**Screening crystals that contain copper by shear modulus**

Question: which of 12 crystals that contain copper has a shear modulus of 79 GPa, within 3 GPa? The shear modulus is calculated with PBEsol in VASP 6.6.1, one candidate at a time. Known volumes per atom of the candidates, from earlier calculations:

| candidate | volume per atom (Å³) |
|---|---|
| CuRh (WC type) | 12.7 |
| ScCu2IN2 (P-6m2) | 14.1 |
| NbCu3Te4 (I-42m) | 26.2 |
| TaCu2Ir (P4/mmm) | 13.8 |
| Nb3AlCu2 (P4/mmm) | 15.1 |
| NiCu2Pt (I4/mmm) | 12.1 |
| TiAlCuIr (F-43m) | 13.8 |
| Cu4Br3Cl (P-43m) | 21.0 |
| LaCuO3 (cubic perovskite) | 11.2 |
| ZnCu3O4 (Pm-3m) | 9.3 |
| AlNiCu (Pmmm) | 13.9 |
| ZnCu (NiAs type) | 12.4 |

Since earlier results for crystals that contain copper mostly pair a larger volume per atom with a lower shear modulus, the search is guided by the volume per atom.

Starting with Cu4Br3Cl, the calculation gives 12 GPa.

The result is below the target. A smaller volume per atom is needed, so LaCuO3 (11.2 Å³) comes next and gives 92 GPa.

A straight line through the last two results puts the target at a volume per atom of about 12.8 Å³. Of those left, CuRh (12.7 Å³) is nearest and gives 79 GPa.

This is the crystal sought, and the search stops here after three runs.